We search 15 crystals of two elements for an elastic constant C11 of 197.09 GPa, within 10.00 GPa, calculating one candidate at a time with r2SCAN+D3(BJ) in the unnamed code.

From earlier calculations we already have the volume per atom of each candidate, and we put them in a table.

| candidate | structure | volume per atom (Å³) |
|---|---|---|
| MoS2 | P6_3/mmc | 17.90 |
| InSb | zinc blende | 34.65 |
| MgI2 | P4_2/nmc | 40.17 |
| Se2C | rutile | 30.75 |
| GaN | wurtzite | 11.27 |
| WSe2 | P6_3/mmc | 20.52 |
| SiS2 | CdI2 type | 18.11 |
| CdS | wurtzite | 25.01 |
| PtS2 | CdI2 type | 18.53 |
| NiS2 | P6_3mc | 16.11 |
| SnS2 | P4_2/nmc | 25.88 |
| ZnI2 | P4_2/nmc | 36.11 |
| Lu2O3 | R-3 | 14.27 |
| TaP | I4_1md | 15.52 |
| Y2O3 | Ia-3 | 14.82 |

Earlier results for crystals of two elements show that those with a larger volume per atom mostly have a lower elastic constant C11. We use that to pick which candidate to try.

We try TaP first and find 405.34 GPa.

That lands too high. We choose Se2C, which has a larger volume per atom of 30.75 Å³, and get 6.29 GPa.

A straight line through the last two results puts the target at a volume per atom of about 23.47 Å³. Of the crystals left, CdS comes nearest, at 25.01 Å³, and gives 85.77 GPa.

Fitting a straight line to the last two results, we land at a volume per atom of roughly 16.97 Å³. Among those left, NiS2 is closest with 16.11 Å³, and it gives 193.04 GPa.

That is the one we want, so we stop the search after four runs.